Which strain along [1-100] under uniaxial stress gives MoS2 (R3m) the wanted uniaxial stress

The task is to find the strain along [1-100] under uniaxial stress that gives MoS2 (R3m) a uniaxial stress of −3.811 GPa within 0.400 GPa. Each run is an rVV10 calculation in the unnamed code. Calculations can only be done at -2, -1, +1 and +2 %.

The first run is at +1 % and gives 1.828 GPa.

So far the value is too high. The next setting follows from the fact that more stretching needs more tensile stress, which points to −1 %. Its result is −1.925 GPa.

Drawing a straight line through the last two results gives roughly −2.0 %. The next run is at −2 %, the nearest available setting, and gives −3.937 GPa.

This is close enough to −3.811 GPa, and the search ends after three runs.